Which of 12 crystals with the zinc-blende structure has a density of 3.56 g/cm³, within 0.07 g/cm³? The density is calculated with r2SCAN+D3(BJ) in GPAW, one candidate at a time.

Known values of the mean atomic mass for the candidates are as follows.

```
candidate  mean atomic mass (u)
HgI                       163.7
BeSe                       44.0
GaP                        50.3
HgTe                      164.1
CuBr                       71.7
BiI                       167.9
CuI                        95.2
CuCl                       49.5
CuS                        47.8
BN                         12.4
InP                        72.9
BAs                        42.9
```

Among crystals with the zinc-blende structure, a higher mean atomic mass has in earlier results mostly gone with a higher density. The search makes use of this.

For the first candidate, HgI, the density is found to be 5.86 g/cm³. As the value is above the target, GaP is tried next, having a lower mean atomic mass (50.3 u). It yields 4.12 g/cm³. A linear estimate places the target at a mean atomic mass of about 13.8 u. Among the remaining candidates, BN is nearest with 12.4 u, and its result is 3.53 g/cm³. This crystal fulfils the requirement. No further candidates are examined.